The question here is at which biaxial strain in the (001) plane the band gap of BP (zinc blende) reaches 0.822 eV, within 0.020 eV. I answered it with PW91 calculations in GPAW 26.7.0. The set of possible settings is 0, +0.8, +1.6 and +2.4 %, and no others can be run.

The first calculation is at 0 %. The result is 1.283 eV. A value above the target at the end of the range leaves only one direction open. The run with +0.8 % comes next and gives 1.131 eV. I drew a straight line through the last two results. It meets the target at about +2.43 %. The nearest setting is +2.4 %, which gives 0.835 eV. The target of 0.822 eV is met within the tolerance. The search took three runs.